At which biaxial strain in the (001) plane does the maximum atomic spin moment of BaCrO2 (P4/mmm) reach 3.43 μB, within 0.01 μB? Runs with PBE+U in SIESTA 5.4.2 answer this. The calculations start from structures already relaxed with PBE. The available settings are -3, -2, -1 and 0 %. No other setting can be run.

Starting at 0 %, the result is 3.47 μB.

The first run used the setting at one end of the range, and its result was too high. Only settings on one side remain, so the next run used −1 %, which gave 3.43 μB.

That result is within the tolerance, and the search stops after two runs.